Problem: which of 14 films that contain sulfur has an ionisation energy of 5.7 eV, within 0.1 eV? I calculate the ionisation energy with PBE in VASP, one candidate at a time. I start from the mean nearest-neighbour distances found in earlier calculations, listed here for each candidate.

```
candidate	crystal structure	film	mean nearest-neighbour distance (Å)
CdSO4(100)	Pmn2_1	9.9 Å	1.620
La2Se2S(11-20)	P-6m2	7.0 Å	2.805
Ba2S3(110)	I4_1md	6.5 Å	2.672
Mg3Te2S(10-10)	–	12 Å, S at the surface	2.605
MgZn2SeS2(11-20)	P3m1	5.9 Å	2.349
In4SeS5(100)	C2	19.5 Å	2.577
CsLuS2(11-20)	R-3m	8.1 Å	2.822
CdHgSeS(11-20)	R3m	4.3 Å	2.530
MgS(001)	rock salt	13.1 Å	2.570
Zn3Cd2S5(11-20)	R3m	7.9 Å	2.362
Mg3Se2S(11-20)	P3m1	4.2 Å	2.443
Zr3Ti3S4O8(001)	–	8 Å, S at the surface	2.047
ZnBeTeS(11-20)	R3m	5.9 Å	2.243
PbS(001)	rock salt	12.1 Å	2.745
```

I choose using a trend from earlier results for films that contain sulfur: where the mean nearest-neighbour distance is larger, the ionisation energy is mostly lower.

I begin with CsLuS2(11-20) and get an ionisation energy of 4.2 eV. Since that falls short, I pick Zn3Cd2S5(11-20), with the smaller mean nearest-neighbour distance of 2.362 Å. Its result is 6.1 eV. A linear estimate from the last two results gives a mean nearest-neighbour distance of about 2.459 Å. The closest remaining candidate is Mg3Se2S(11-20) (2.443 Å), which yields 6.4 eV. With Mg3Se2S(11-20) I went further from the target, contrary to the rule of thumb. The mean nearest-neighbour distance alone does not decide the matter, and I go on. To bring the value down I need a larger mean nearest-neighbour distance, so I calculate Mg3Te2S(10-10) (2.605 Å) and find 5.7 eV. This is the crystal I was looking for, found after four runs.